Calculations with PBE+D3(BJ) in GPAW determine at which share of Se replaced by Te the mean nearest-neighbour distance of Mo4Se3S5 (Pm) reaches 2.4818 Å within 0.0030 Å. Calculations are available only at 0, 33.3, 66.7 and 100 %.

We start at 66.7 %, which gives 2.4622 Å.

The value is too low. Since a single run gives no direction, a second run follows at 100 %, giving 2.4811 Å.

The target of 2.4818 Å is thus met within tolerance, after two runs.